We seek the thickness of a film with (110) faces for which the electron affinity of NaLiCl2 (P4/mmm) equals 1.538 eV within 0.009 eV. The calculations are done with PBEsol using VASP. Only the settings 5.4, 8.1, 10.7 and 13.4 Å were available for the runs.

A first calculation at 10.7 Å returns 1.398 eV.
This is too low. One run does not show which direction to go, so a second run is made at 8.1 Å. It gives 1.417 eV.
Moving further in the same direction, we run at 5.4 Å. It returns 1.539 eV.
The tolerance is met, and the search stops after three runs.